## The band gap of W3MoSe8 (Imm2) as a function of biaxial strain in the (010) plane

The search concerns W3MoSe8 (Imm2) and asks which biaxial strain in the (010) plane brings its band gap to 1.139 eV, within 0.006 eV. The answer is obtained from GFN1-xTB calculations in tblite. Calculations are available only at -1.6, -0.8, 0, +0.8 and +1.6 %.

Starting at +0.8 %, the calculation gives 1.238 eV. This is above the target. As a single run does not show which direction to take, a second run is made at 0 %. It gives 1.245 eV. Since the previous step took the result further from the target, a setting on the other side is tried next. At +1.6 %, the result is 1.137 eV. The value is thus close enough to the target of 1.139 eV, and the search concludes. If interpolated between the runs, a value of exactly 1.139 eV is obtained at approximately +1.584 %.